Search among crystals that contain mercury for a target elastic constant C12

Which of 13 crystals that contain mercury has an elastic constant C12 of 32.3 GPa, within 1.0 GPa, is determined with Stillinger-Weber in LAMMPS, the elastic constant C12 being calculated for one candidate at a time. The candidates are listed below together with their volume per atom, taken from earlier calculations.

| candidate | volume per atom (Å³) |
|---|---|
| CdHg4Te5 (R3m) | 33.75 |
| Hg5Te4Se (R3m) | 32.53 |
| ZnHgS2 (P-4m2) | 22.31 |
| Zn4Hg4Te5S3 (P3m1) | 27.12 |
| ZnHgSe2 (R3m) | 25.27 |
| ZnHgTeS (P-4m2) | 26.40 |
| HgCdSe2 (P6_3mc) | 27.91 |
| Hg4Te3Se (P3m1) | 32.24 |
| Zn5HgSe3S3 (P3m1) | 22.25 |
| Zn5HgTe3S3 (P3m1) | 25.01 |
| Hg5Te4Se (I-4) | 32.51 |
| Hg4TeS3 (P-4m2) | 26.99 |
| Zn3HgTe2SeS (P3m1) | 25.83 |

It is known from earlier results for crystals that contain mercury that the elastic constant C12 is mostly lower when the volume per atom is larger. The search is directed accordingly.

The search starts with Zn5HgTe3S3, giving 75.4 GPa.

As the value is too high, CdHg4Te5 is calculated next, its volume per atom being larger at 33.75 Å³. The result is 32.2 GPa.

This crystal is therefore the one sought, and the search is ended.